At which strain along [1-100] under uniaxial stress does the volume per atom of Cu4BrCl3 (P3m1) reach 19.58 Å³, within 0.01 Å³? Answered by PBEsol calculations in GPAW 26.7.0. Runs are possible only at -1.2, 0, +1.2 and +2.4 %.

At 0 % the result is 19.53 Å³. The result so far is too low, and stretching a crystal usually gives it more volume. +2.4 % is therefore next and gives 19.61 Å³. A straight line through the last two results points to about +1.5 %. +1.2 % is the nearest setting and gives 19.58 Å³. This is within tolerance, and the search ends after three runs.